### Selecting crystals that contain magnesium by maximum zone-centre phonon frequency without LO shift

The search looks among 11 crystals that contain magnesium for one with a maximum zone-centre phonon frequency without LO shift of 256.10 cm⁻¹ ± 8.00 cm⁻¹. Candidates are calculated one by one with PBEsol in Quantum ESPRESSO. Values of bulk modulus from earlier calculations are available for all candidates and are shown in the following table.

| candidate | structure | bulk modulus (GPa) |
|---|---|---|
| MgZnSeS | R3m | 59.98 |
| MgCdSe2 | R3m | 49.44 |
| MgSe | zinc blende | 47.75 |
| MgZrAlIr | F-43m | 149.93 |
| BaCaMg4As4 | P2/m | 50.57 |
| MgS | P4_2/mnm | 52.11 |
| MgPd | CsCl type | 106.94 |
| MgCdTe2 | P-4m2 | 38.80 |
| MgSiS3 | R-3 | 84.89 |
| Mg3Te2Se | I-4m2 | 39.46 |
| Ba2MgSO6 | Fm-3m | 137.17 |

Within crystals that contain magnesium, earlier results link a higher bulk modulus to a higher maximum zone-centre phonon frequency without LO shift in most cases. Candidates are chosen with this in mind.

1. For MgZrAlIr, the first candidate, the maximum zone-centre phonon frequency without LO shift comes out at 336.70 cm⁻¹.
2. Above target, so the search moves to Ba2MgSO6, with a lower bulk modulus (137.17 GPa), and obtains 676.56 cm⁻¹.
3. Contrary to the rule of thumb, Ba2MgSO6 lies further from the target than the previous candidate. The bulk modulus evidently does not decide the outcome alone, and the search goes on. To bring the value down, MgCdTe2 is chosen for its lower bulk modulus of 38.80 GPa. It yields 255.83 cm⁻¹.

This crystal meets the target of 256.10 cm⁻¹, and the search stops here.